**Searching films that contain zinc for a chosen ionisation energy**

Let's find which of 9 films that contain zinc reaches an ionisation energy of 5.832 eV, within 0.050 eV. The ionisation energy of each candidate comes from PBE in GPAW 26.7.0 with local orbitals, one at a time. We took the structures as relaxed with PBEsol and then ran the calculations on them. So before starting, here is the band gap of each candidate, as found in earlier calculations.

```
candidate       crystal structure                    film  band gap (eV)
TiZnO3(10-11)                 R-3                   8.4 Å          2.720
ZnO(001)                rock salt                  10.7 Å          0.798
MgZnO2(100)                Pmn2_1                   6.5 Å          2.230
MgZnHgTe3(100)               Imm2                   8.9 Å          1.397
ZnBeS2(11-20)                 R3m                   5.4 Å          2.620
ZnSe(110)             zinc blende                  10.0 Å          1.900
ZnCdSe2(11-20)               P3m1                   8.3 Å          1.858
Na2Zn2S3(010)              P2_1/c                   7.1 Å          2.437
CaZn2Sb2(0001)                  –  8 Å, Zn at the surface          0.323
```

So for films that contain zinc, the earlier results suggest a rule: when the band gap is larger, the ionisation energy is mostly higher too. We use that to pick candidates.

We start with TiZnO3(10-11), and its ionisation energy comes out at 6.693 eV. Too high. We go to a smaller band gap and take MgZnHgTe3(100), whose band gap is 1.397 eV. That gives 5.183 eV. Using a straight line through the two latest results, we'd want a band gap of about 1.966 eV. Among those left, ZnSe(110) is nearest at 1.900 eV, and its result is 5.642 eV. Fitting a straight line through the last two results gives a band gap near 2.108 eV. We pick MgZnO2(100), at 2.230 eV, the nearest one left, and get 5.810 eV. That meets the target of 5.832 eV within the tolerance, so this crystal is the answer. The search took four runs.